Screening of crystals of space group R-3m for a given minimum direct gap

From a set of 10 crystals of space group R-3m, a crystal with a minimum direct gap of 0.32 eV, within 0.08 eV, is to be found. For this, AM05 calculations in VASP 6.6.1 are carried out on one candidate after another. All calculations used structures that had previously been relaxed with PBEsol. Values of mean atomic mass, already available for each candidate, are as follows.

```
candidate   mean atomic mass (u)
Si5GeN8                    23.22
Sr2IN                      79.04
CsTe2O6                    53.79
ScGaN2                     35.67
MgZnO2                     30.42
Mg3Zn2O5                   28.37
Pb7Se3S4                  129.68
Ba2In2HgO6                 72.81
InCuO2                     52.59
ScAlN2                     24.99
```

For crystals of space group R-3m, the minimum direct gap is mostly smaller where the mean atomic mass is higher, according to earlier results. This relation informs the selection.

Beginning with CsTe2O6, the calculation yields a minimum direct gap of 0.44 eV. To bring the result down, a candidate with a higher mean atomic mass is needed. The next calculation is for Ba2In2HgO6, with a mean atomic mass of 72.81 u, and gives 0.36 eV. This satisfies the tolerance, so the crystal is the one sought. The search required two runs in total.